## Finding the strain along a shortest lattice vector under uniaxial stress that gives Mo2SeS3 (single layer) the wanted band gap

This section asks which strain along a shortest lattice vector under uniaxial stress gives Mo2SeS3 (single layer) a band gap of 1.765 eV, within 0.005 eV. Each run is a PBE calculation in PySCF. Before these calculations, all structures were relaxed with PBEsol. Runs can be carried out at -1.6, -0.8, 0, +0.8 and +1.6 % but not in between or beyond these settings.

The first run, at 0 %, gives 1.754 eV.
This is too low, and a single run does not show which way to go, so a second run follows at -0.8 %. It gives 1.779 eV.
Between -0.8 % and 0 %, which sit next to each other among the available settings, the result crosses the target of 1.765 eV. Neither one falls within the tolerance, though, so the search stops without a match. 0 % comes closest with 1.754 eV, and a straight line between the two would hit the target near -0.35 %.